Which of the crystals of space group P-3m1 has the wanted formation energy

We look for a crystal with a formation energy of -2.94 eV/atom, allowing 0.10 eV/atom. There are 10 candidates, all crystals of space group P-3m1. The calculations use SevenNet-0 in SevenNet, one candidate at a time.

The table below gives the mean nearest-neighbour distance for each candidate. The values come from earlier calculations.

```
candidate  mean nearest-neighbour distance (Å)
AlNi4As3                                 2.408
Ti4Al2CN                                 2.286
TiTaNbC3                                 2.210
VMo2N3                                   2.130
Ga3Pt2                                   2.560
NiAgSn2                                  2.662
Mg2ZnO3                                  2.130
Al2Ni                                    2.476
LaLu2YO6                                 2.212
Sc2O3                                    2.114
```

The rule for crystals of space group P-3m1 is simple. A larger mean nearest-neighbour distance mostly comes with a higher formation energy. So mean nearest-neighbour distance guides the search.

Start with Ga3Pt2. The result is -0.61 eV/atom.

Above the target. The next candidate, LaLu2YO6, has a smaller mean nearest-neighbour distance of 2.212 Å. It gives -3.59 eV/atom.

A straight line through the last two results puts the target at a mean nearest-neighbour distance of about 2.288 Å. Of those left, Ti4Al2CN comes nearest, with 2.286 Å. It gives -1.00 eV/atom.

Answer: none. After three runs, the wanted mean nearest-neighbour distance should fall between 2.212 Å and 2.286 Å. None of the remaining candidates has a mean nearest-neighbour distance in that interval. The nearest result was LaLu2YO6's, at -3.59 eV/atom.